Among 14 crystals of two elements, we look for one with a band gap of 3.561 eV, to within 0.300 eV. Each candidate is calculated in turn, with HSE03 in the unnamed plane-wave code. The geometries come from an earlier relaxation with PBEsol.

The table below gives the mean atomic mass of each candidate, which is known beforehand.

| candidate | mean atomic mass (u) |
|---|---|
| Au3Sb (Pmmn) | 178.2 |
| MnS (rock salt) | 43.5 |
| SiO2 (rutile) | 20.0 |
| PrO2 (fluorite) | 57.6 |
| GaSb (zinc blende) | 95.7 |
| CdS (rock salt) | 72.2 |
| GaP (rock salt) | 50.3 |
| MgO (rock salt) | 20.2 |
| Ge7Sn (P3m1) | 78.4 |
| Al2O3 (R-3c) | 20.4 |
| ZrO2 (fluorite) | 41.1 |
| Si3Ge (P-4m2) | 39.2 |
| Cr2O3 (R-3c) | 30.4 |
| Si3As4 (P31c) | 54.8 |

Among crystals of two elements, a higher mean atomic mass mostly goes with a smaller band gap, according to earlier results. That helps us pick the next candidate. The first candidate, MgO, comes out at 6.253 eV. Since the result is above the target, we pick PrO2, with a higher mean atomic mass of 57.6 u. Result: 0.000 eV. Drawing a straight line through the two latest results, we expect the target near a mean atomic mass of 36.3 u. We take Si3Ge (39.2 u) and get 0.757 eV. The value is too low. Going to a lower mean atomic mass, the next candidate is Al2O3 at 20.4 u, giving 7.730 eV. The last two results, joined by a straight line, suggest a mean atomic mass of about 31.6 u. Nearest among the rest is Cr2O3 with 30.4 u, and it comes out at 3.766 eV. This is the crystal we were looking for, found after five runs.